## Screening crystals of four elements by maximum zone-centre phonon frequency without LO shift

The task is to find, among 16 crystals of four elements, one whose maximum zone-centre phonon frequency without LO shift is 603 cm⁻¹ within 20 cm⁻¹. The maximum zone-centre phonon frequency without LO shift comes from SevenNet-0 calculations in SevenNet, run for one candidate at a time.

For each candidate the mean atomic mass is already available, as listed here.

```
candidate    structure  mean atomic mass (u)
Mg2SiGeN4           Pc                 25.67
Co2NiRuSi8        C2/m                 41.86
PdPt3SiGe3          Pm                117.20
BaCaRu2O6         Amm2                 47.55
LaSc2TiO6        P-3m1                 37.27
Ba3Cd3SiGe2        R32                102.51
CaZr2PbO6         P4mm                 52.57
Ti4W2CN          P-3m1                 73.15
MnFeCoPt          Pmmm                 91.20
PdPtSiGe        Pmc2_1                100.55
ZrTiNbO6          P3m1                 36.44
Hf2Ti3MoN6          Cm                 56.71
Hf2TiVSi4           Pm                 71.02
NiIrSiGe          P4mm                 87.91
ZnSnTeSe           R3m                 97.67
SrCaV2O6        P4/mmm                 32.56
```

The choice follows a trend seen in earlier results for crystals of four elements: those with a higher mean atomic mass mostly have a lower maximum zone-centre phonon frequency without LO shift.

Starting with NiIrSiGe, the calculated maximum zone-centre phonon frequency without LO shift is 264 cm⁻¹. The last result lies below the target. Going to a lower mean atomic mass, the choice is LaSc2TiO6 with 37.27 u, giving 662 cm⁻¹. Drawing a straight line through the last two results gives a mean atomic mass of roughly 44.78 u. The closest remaining match is BaCaRu2O6 at 47.55 u, with a result of 594 cm⁻¹. That is within the tolerance, so this crystal is the one being looked for.